The task was to determine the biaxial strain in the (0001) plane that brings the density of Sc3In2N5 (R-3m) to 5.88 g/cm³ within 0.01 g/cm³. I used PBE in VASP for this. Please keep in mind that the runs are restricted to -1.5, -0.75, 0, +0.75 and +1.5 %.

The calculation at 0 %, the first of the series, gave 5.95 g/cm³. It is known that stretching a crystal usually lowers its density. As the value was too high, the next run used +1.5 %, and the result was 5.82 g/cm³.

Drawing a straight line through the last two results, one arrives at about +0.81 %. The closest setting available is +0.75 %, and it gave 5.88 g/cm³. With this result the target is met within the tolerance, after three runs.